Task: find the share of Zn replaced by Mg at which ZnO (zinc blende) has a shear modulus of 48.45 GPa (tolerance 0.50 GPa). Calculations are run with PET-MAD-S 1.6 in UPET. Runs are possible only at the following settings: 0, 25, 50, 75 and 100 %.

At 25 %, 42.13 GPa is obtained. This is too low. The direction is not known from one run, so a second run is made at 50 %. It gives 44.84 GPa.

By a straight line through the two latest results, the target lies at about 83 %. The run at 75 %, nearest to it, gives 48.41 GPa. This falls within the tolerance, so no further settings were tried.

The runs are summarised in the following table, in order of execution.

```
share replaced (%)  shear modulus (GPa)
25                                42.13
50                                44.84
75                                48.41
```